### The maximum zone-centre phonon frequency without LO shift of crystals that contain caesium: a search for a target value

Here we search among crystals. There are 14 crystals that contain caesium to choose from. We want a maximum zone-centre phonon frequency without LO shift of 942.21 cm⁻¹ (within 30.00 cm⁻¹). Each calculation uses VASP 6.6.1 with PBE and covers one candidate. Each candidate's volume per atom is known from earlier calculations. The table lists them.

```json
[
  {"candidate": "CsRb3H2Br2 (I4/mmm)", "volume per atom (Å³)": 39.69},
  {"candidate": "CsNaICl (R3m)", "volume per atom (Å³)": 39.28},
  {"candidate": "CsRbH2 (R-3m)", "volume per atom (Å³)": 30.43},
  {"candidate": "Cs2GePbBr6 (P4/mmm)", "volume per atom (Å³)": 39.48},
  {"candidate": "CsCaCl3 (cubic perovskite)", "volume per atom (Å³)": 32.65},
  {"candidate": "Cs3HBr2 (P-6m2)", "volume per atom (Å³)": 45.32},
  {"candidate": "CsNaCl2 (R-3m)", "volume per atom (Å³)": 32.39},
  {"candidate": "CsClO3 (R3m)", "volume per atom (Å³)": 21.55},
  {"candidate": "Cs2PdCl4 (P4/mmm)", "volume per atom (Å³)": 39.23},
  {"candidate": "CsLiWO4 (I-4)", "volume per atom (Å³)": 21.56},
  {"candidate": "CsSrI3 (cubic perovskite)", "volume per atom (Å³)": 54.36},
  {"candidate": "CsLiCrO4 (F-43m)", "volume per atom (Å³)": 19.91},
  {"candidate": "Cs2RbInF6 (Fm-3m)", "volume per atom (Å³)": 22.37},
  {"candidate": "CsBiF6 (R-3)", "volume per atom (Å³)": 20.79}
]
```

Here a rule from crystals that contain caesium helps. As the volume per atom goes up, the maximum zone-centre phonon frequency without LO shift mostly goes down in these crystals. We choose accordingly. We start with CsRb3H2Br2. The result is 373.22 cm⁻¹. With the result below the target, the search moved to CsLiCrO4, whose volume per atom is smaller at 19.91 Å³, and obtained 913.98 cm⁻¹. This crystal meets the target, 942.21 cm⁻¹, and we stop after two runs.